Which of 16 films with (001) faces has a band gap of 3.358 eV, within 0.200 eV? We calculate the band gap for one candidate at a time with r2SCAN+rVV10 in the unnamed code.

From earlier calculations, the mean nearest-neighbour distance of each candidate is already known, and the table below lists these values.

```
candidate,crystal structure,film,mean nearest-neighbour distance (Å)
ZrSiO4(001),I4_1/a,10.5 Å,1.7276
CdO(001),P4_2/mnm,7.2 Å,2.1133
Th2BiSb(001),–,"13 Å, Bi at the surface",3.1668
SrGeF6(001),Fm-3m,12.6 Å,1.8642
PbS(001),rock salt,18.1 Å,2.7582
ThSb(001),rock salt,15.7 Å,3.1264
NbNiO4(001),P2/c,9.9 Å,1.8579
MoPbO4(001),I4_1/a,6.2 Å,1.8857
NiSn(001),Pnma,8.7 Å,2.5173
Hf2TiC3(001),I4/mmm,13.5 Å,2.1888
ZrAg(001),P4/nmm,19.6 Å,2.8847
Ga4Ni3(001),C2/m,4.6 Å,2.3725
TaInO4(001),P2/c,10.4 Å,1.9347
MgO(001),rock salt,12.6 Å,2.0932
ZrRuP(001),Pnma,14.6 Å,2.4863
BaMoO4(001),I4_1/a,9.5 Å,1.9252
```

To choose the next candidate, we rely on a trend seen in earlier results for films with (001) faces: a larger mean nearest-neighbour distance mostly comes with a smaller band gap. We start with Ga4Ni3(001), which gives 0.000 eV. The result is below the target, so we pick a crystal with a smaller mean nearest-neighbour distance. ZrSiO4(001), at 1.7276 Å, gives 4.558 eV. From the last two results, a straight line reaches the target at a mean nearest-neighbour distance of about 1.8974 Å. We take MoPbO4(001) (1.8857 Å), the nearest remaining candidate, and get 3.410 eV. This is the crystal we were looking for, and the search ends here.